### Tuning the mean nearest-neighbour distance of Ge2As2Te5 (P-3m1) through the biaxial strain in the (0001) plane

The task was to set the biaxial strain in the (0001) plane so that Ge2As2Te5 (P-3m1) had a mean nearest-neighbour distance of 2.95 Å, within 0.01 Å. Calculations with rev-vdW-DF2 in VASP 6.6.1 answered it. The answer had to come from runs at 0, +1.5, +3 and +4.5 %. Those were the only settings allowed.

We started at +1.5 %. The result was 2.93 Å.

Stretching a crystal usually moves its atoms apart. The value so far was too low, so this fixed the side to search. We ran +4.5 % and obtained 2.97 Å.

We drew a straight line through the last two results. It hit the target near +3.0 %. We ran the closest setting, +3 %, and got 2.95 Å.

That met the tolerance. The search was over after three runs.